We want to find the strain along [110] under uniaxial stress at which the density of LaLuAl2O6 (I-42m) comes to 7.35 g/cm³, to within 0.01 g/cm³, using PBE calculations in VASP 6.6.1. Only the settings -2, -1, 0, +1 and +2 % are available for runs.

The first run, at 0 %, gives 7.27 g/cm³. Our current value was too low. Physics helps here: stretching a crystal usually lowers its density. That fixes the side of the next setting, -2 %, and the run there gave 7.34 g/cm³. This result is inside the tolerance, so the search is complete.